A volume per atom of 14.252 Å³, within 0.500 Å³, is the target for a search among 9 crystals that contain phosphorus. The calculations use revPBE in GPAW, one candidate after another. Known values of the mean atomic mass for all candidates:

| candidate | mean atomic mass (u) |
|---|---|
| BaLaPbPO6 (F-43m) | 61.04 |
| In3SbAsP (Imm2) | 95.35 |
| LiMgP (half-Heusler) | 20.74 |
| Ga8As7P (Cm) | 69.58 |
| Al3SbAsP (Imm2) | 51.43 |
| Ga3As2P (P6_3mc) | 65.00 |
| Ga8As3P5 (Pm) | 58.59 |
| MgBe2P2 (P-3m1) | 20.86 |
| AlGaIn4As2P4 (Cm) | 69.14 |

Earlier results for crystals that contain phosphorus show that those with a higher mean atomic mass mostly have a larger volume per atom. This guides the choice among the candidates.

1. The search starts with AlGaIn4As2P4, which gives 25.904 Å³.
2. This is too high, so the next candidate has a lower mean atomic mass: MgBe2P2, at 20.86 u. It gives 14.642 Å³.

This crystal meets the target of 14.252 Å³ within the tolerance and is the one that was looked for.